### Finding a crystal with a given minimum direct gap among crystals that contain indium

This section identifies which of 14 crystals that contain indium has a minimum direct gap of 3.5 eV, within 0.1 eV. We calculated candidates one by one with PBE in FLEUR. The structures used here had been relaxed with LDA.

Below, the candidates are listed with their known mean atomic mass.

| candidate | structure | mean atomic mass (u) |
|---|---|---|
| GaInCu2O4 | P2/m | 47 |
| AlInCu2O4 | C2/m | 42 |
| AlGaIn2O6 | Cm | 42 |
| GaIn3SbP3 | R3m | 79 |
| Al3InN4 | Pm-3m | 31 |
| Sc3InN4 | Pm-3m | 38 |
| Al3GaIn2N6 | P3m1 | 39 |
| Al2InN3 | P3m1 | 35 |
| GaInO3 | R3c | 47 |
| InP | zinc blende | 73 |
| Al5InN6 | P-3m1 | 28 |
| Cs2InBiF6 | Fm-3m | 70 |
| Al2InP3 | P3m1 | 44 |
| ScInN2 | P4/mmm | 47 |

We guided the choice by a trend seen in earlier results for crystals that contain indium. Those with a higher mean atomic mass mostly show a smaller minimum direct gap. The first candidate is GaInO3. Its minimum direct gap is 2.1 eV. The value is too low. The next candidate, Al3InN4, has a lower mean atomic mass of 31 u and gives 3.5 eV. This is the crystal that was sought.